What share of Sn replaced by Ge gives MgSn3O4 (P2_1/m) the mean nearest-neighbour distance we are after

Our target is a mean nearest-neighbour distance of 1.9595 Å for MgSn3O4 (P2_1/m), within 0.0030 Å, and the setting to vary is the share of Sn replaced by Ge. Each run is a PBEsol calculation in VASP. Any answer has to come from a short list, since runs are available at 0, 16.7, 50, 83.3 and 100 % and nowhere in between.

A first calculation at 16.7 % comes out at 2.0722 Å.

That is too high, and a single run does not show which way to go, so a second is made at 0 %. It gives 2.1098 Å.

That was the wrong direction, so the next run is on the other side, at 50 %, and gives 2.0139 Å.

Drawing a straight line through the two most recent results puts the target near 78 %. We run at 83.3 %, the closest setting on offer, and get 1.9683 Å.

The change was in the right direction, though too small. Pushing on to 100 % gives 1.9525 Å.

No setting meets the target of 1.9595 Å. It lies between the values for the adjacent settings 83.3 % and 100 %, and both fall outside the tolerance. 100 % comes closest, with 1.9525 Å. A simple linear interpolation puts the crossing point at around 93 %.